### Finding a chosen mean nearest-neighbour distance among crystals that contain molybdenum

Question: which of 10 crystals that contain molybdenum has a mean nearest-neighbour distance of 2.6811 Å, within 0.0300 Å? The mean nearest-neighbour distance is calculated for one candidate at a time, with PBEsol in SIESTA.

The mean atomic mass, already known, is listed for each candidate:

```
candidate	structure	mean atomic mass (u)
Mg2WMoH4O10	P1	27.36
Zr2HfMoC2N2	Cm	63.62
WMoO5	Amm2	51.40
NbMoAs4	Cm	81.42
HfW2Mo3C6	P3m1	75.51
Rh6WMo	P-6m2	112.16
Co3Mo	P-6m2	68.19
WMoO6	P2_1	46.97
Cu2Mo	P6/mmm	74.35
AlW2Mo2S8	Imm2	64.85
```

Choice of candidate uses a trend from earlier results: among crystals that contain molybdenum, those with a higher mean atomic mass mostly have a larger mean nearest-neighbour distance.

First candidate: Mg2WMoH4O10, with a mean nearest-neighbour distance of 1.5491 Å. The result is below target. Next comes Rh6WMo, whose mean atomic mass is higher at 112.16 u, and it gives 2.6742 Å. Close enough to 2.6811 Å, so this crystal is the answer. Stopped after two runs.